# Selecting from films that contain sulfur by electron affinity

The target is an electron affinity of 3.599 eV, within 0.050 eV. The candidates are 8 films that contain sulfur. Each run uses PBE+D3 in VASP on one candidate. The crystal structures had been relaxed with PBEsol before these calculations.

Previous calculations provide the band gap of all candidates. The table below lists them.

```
candidate         crystal structure    film  band gap (eV)
Zn2CdHgS4(010)                   Cm   3.9 Å           2.43
ZnS(10-10)                 wurtzite  16.4 Å           2.32
AlInS3(11-20)                   R3c  12.6 Å           1.10
Cd5TeSe2S2(100)               I-4m2   8.6 Å           1.13
CdSO4(100)                   Pmn2_1  13.0 Å           3.03
SnS2(001)                     Fd-3m   7.8 Å           1.08
AlAgS2(11-20)                  P3m1  15.7 Å           1.61
Cd2HgSeS2(11-20)               P3m1   4.2 Å           1.75
```

The choice of candidates is guided by earlier results. For films that contain sulfur, those with a larger band gap mostly have a smaller electron affinity.

Candidate 1 is Cd5TeSe2S2(100), with an electron affinity of 4.210 eV.

This result is too high. A crystal with a larger band gap is therefore next. This is ZnS(10-10), with a band gap of 2.32 eV. It gives 3.626 eV.

This value is close enough to the target. No further crystal is checked.